The task: find one of 14 crystals of space group Pmm2 whose maximum zone-centre phonon frequency without LO shift is 332.1 cm⁻¹, within 30.0 cm⁻¹. We calculate candidates one by one with PET-OMAD-S+D3(BJ) in UPET. We already know the volume per atom of every candidate from earlier calculations. Here they are.

| candidate | volume per atom (Å³) |
|---|---|
| SrPbPI | 41.3 |
| Mg4TeSe2S | 25.9 |
| W2SeS3 | 17.1 |
| MgZn5Te6 | 27.8 |
| Cd4TeSe2S | 27.7 |
| AlInSbP | 26.1 |
| GaB3P2N2 | 12.7 |
| WMo3S8 | 16.3 |
| TiWO5 | 11.7 |
| MgZn5Se6 | 22.2 |
| MgZn5S6 | 19.2 |
| SrPbAsI | 43.1 |
| TaNb2VN4 | 9.9 |
| Zn4Te3Se | 25.6 |

We draw on earlier results for crystals of space group Pmm2. In these, a larger volume per atom mostly means a lower maximum zone-centre phonon frequency without LO shift. That steers the choice.

1. The first candidate is Cd4TeSe2S. Its maximum zone-centre phonon frequency without LO shift comes out as 264.5 cm⁻¹.
2. Below the target. Next comes Zn4Te3Se, with a smaller volume per atom of 25.6 Å³. It gives 219.6 cm⁻¹.
3. Here the guide does not hold. Zn4Te3Se moves away from the target, so the volume per atom is not the whole story. We go on. We need a higher value, so we move to a smaller volume per atom. MgZn5Se6 has 22.2 Å³ and gives 315.7 cm⁻¹.

This crystal meets the target. No further calculation is needed.